Searching among films with (11-20) faces that contain nitrogen for a chosen minimum direct gap

This study searches among 13 films with (11-20) faces that contain nitrogen for one with a minimum direct gap of 0.643 eV, to within 0.040 eV, calculating candidates one by one with PBEsol in Quantum ESPRESSO. The table below gives the mean nearest-neighbour distance of each candidate, taken from earlier calculations.

| candidate | crystal structure | film | mean nearest-neighbour distance (Å) |
|---|---|---|---|
| AlGaIn2N4(11-20) | R3m | 5.0 Å | 1.9361 |
| Ga2AsN(11-20) | R3m | 5.4 Å | 2.0427 |
| ScAlN2(11-20) | P3m1 | 5.0 Å | 1.8903 |
| ScInN2(11-20) | R-3m | 6.5 Å | 2.1181 |
| BaSrNF(11-20) | R3m | 5.8 Å | 2.4337 |
| Al2Ga3P4N(11-20) | R3m | 7.5 Å | 2.1907 |
| InAlN2(11-20) | R3m | 8.3 Å | 1.9141 |
| Ga2PN(11-20) | R3m | 7.0 Å | 2.0099 |
| In3AsPN(11-20) | P3m1 | 7.9 Å | 2.3354 |
| InN(11-20) | wurtzite | 10.6 Å | 2.1121 |
| In4AsP2N(11-20) | R3m | 10.1 Å | 2.3880 |
| Al5Ga2In3N10(11-20) | – | 8 Å, Ga at the surface | 1.9020 |
| GaIn2N3(11-20) | P3m1 | 6.8 Å | 1.9907 |

Previous work on films with (11-20) faces that contain nitrogen indicates that a larger mean nearest-neighbour distance usually accompanies a smaller minimum direct gap. This relation helps decide which candidate to try next.

1. We begin with Ga2PN(11-20), for which the calculation gives 1.056 eV.
2. To bring the value down toward the target, we move to a larger mean nearest-neighbour distance with Al2Ga3P4N(11-20), whose mean nearest-neighbour distance is 2.1907 Å. Its result is 1.464 eV.
3. The result for Al2Ga3P4N(11-20) moved away from the target, contrary to the rule of thumb, so the mean nearest-neighbour distance is evidently not all that counts. The search continues. Since the last result is too high, BaSrNF(11-20) is chosen next for its larger mean nearest-neighbour distance of 2.4337 Å. The calculation gives 0.460 eV.
4. A straight line through the last two results puts the target at a mean nearest-neighbour distance of about 2.3894 Å. Of the crystals left, In4AsP2N(11-20) comes nearest (2.3880 Å), and it gives 0.478 eV.
5. As the result falls short of the target, we turn to a crystal with a smaller mean nearest-neighbour distance, namely In3AsPN(11-20) (2.3354 Å), which yields 0.640 eV.

This is the crystal the search was looking for, so no further candidates need to be checked.